## A target maximum zone-centre phonon frequency without LO shift among crystals of the WC type

Which of 11 crystals of the WC type has a maximum zone-centre phonon frequency without LO shift of 366.8 cm⁻¹, within 10.0 cm⁻¹? Candidates are calculated one at a time with PBEsol in VASP 6.6.1.

The mean atomic mass of each candidate is already known and is listed below.

\begin{tabular}{lr}
\hline
candidate & mean atomic mass (u) \\
\hline
AlPt & 111.0 \\
MoN & 55.0 \\
MgRu & 62.7 \\
YNb & 90.9 \\
TiAl & 37.4 \\
AuRu & 149.0 \\
CuAg & 85.7 \\
NiMo & 77.3 \\
VC & 31.5 \\
AlNi & 42.8 \\
ZrHf & 134.9 \\
\hline
\end{tabular}

Among crystals of the WC type, a higher mean atomic mass has mostly gone with a lower maximum zone-centre phonon frequency without LO shift in earlier results, so the choice is made with that in mind. First candidate: ZrHf, with a maximum zone-centre phonon frequency without LO shift of 135.2 cm⁻¹. Since this falls short, a candidate with a lower mean atomic mass is chosen: MgRu (62.7 u), which returns 329.2 cm⁻¹. A linear estimate from the last two results places the target near a mean atomic mass of 48.7 u. The closest remaining candidate is AlNi (42.8 u), which gives 373.0 cm⁻¹. Close enough to 366.8 cm⁻¹. This crystal is the one, found after three runs.